### Target density for NbW6 (Fmmm): search over strain along [001] under uniaxial stress

At which strain along [001] under uniaxial stress does the density of NbW6 (Fmmm) come to 17.211 g/cm³, within 0.007 g/cm³? Calculations with PET-OMat-S in UPET are used to answer this. Calculations are available only at the following settings: -1, -0.5, 0, +0.5 and +1 %.

Run 1 is made at 0 % and gives 17.274 g/cm³. It is known that stretching a crystal usually lowers its density. As the value was too high, the search moved to +0.5 %, and the result was 17.242 g/cm³. Linear estimation from the last two runs places the target near +0.98 %. The closest available setting, +1 %, gives 17.208 g/cm³. The result agrees with the target of 17.211 g/cm³ within the tolerance, so no further runs were made.